We screen 11 sheets that contain aluminium for an electron affinity of 3.2 eV, allowing 0.1 eV, with sequential HSE06@PBE calculations in GPAW. Before computing these values, we optimize the structures with PBE+D3(BJ). Earlier calculations provide the band gap of each candidate, listed in the following table.

\begin{tabular}{lrr}
\hline
candidate & form & band gap (eV) \\
\hline
AlAuSe2 & 4 layers & 1.1 \\
AlBr3 & single layer & 5.2 \\
AlHO2 & 2 layers & 6.1 \\
AlAgCl4 & 4 layers & 4.5 \\
Al2PCl & single layer & 1.2 \\
AlClO & 2 layers & 7.3 \\
AlGaIn2Se6 & single layer & 1.9 \\
AlB3P2N2 & single layer & 2.7 \\
AlCl3 & 3 layers & 6.7 \\
Li3AlGa2S6 & 2 layers & 3.3 \\
NbAlBr2N2 & single layer & 2.4 \\
\hline
\end{tabular}

The choice of candidates follows a trend seen in earlier results for sheets that contain aluminium. In these, a larger band gap usually comes with a smaller electron affinity.

1. We start with AlClO and obtain an electron affinity of 1.6 eV.
2. Since the result is too low, the next candidate has a smaller band gap. AlBr3 (5.2 eV) gives 2.6 eV.
3. A smaller band gap should raise the result, so we calculate AlAgCl4, with 4.5 eV, and find 3.2 eV.

With this result inside the tolerance, the search identifies this crystal and concludes after three runs.